The question for CdCl2 (R-3m) is at which biaxial strain in the (0001) plane its density reaches 4.00 g/cm³, within 0.01 g/cm³. I am answering it with PBE+D4 calculations in CP2K. I can only run calculations at the following settings: 0, +1.5, +3 and +4.5 %.

I started at +3 %, which gives 3.94 g/cm³. The value so far was too low. Since stretching a crystal usually lowers its density, I moved to 0 %, on the side this points to, and obtained 4.05 g/cm³. From a straight line through the two most recent points, the target should be near +1.4 %. Running at +1.5 %, the closest available setting, gives 3.99 g/cm³. That is close enough to the target of 4.00 g/cm³, and the search ends here.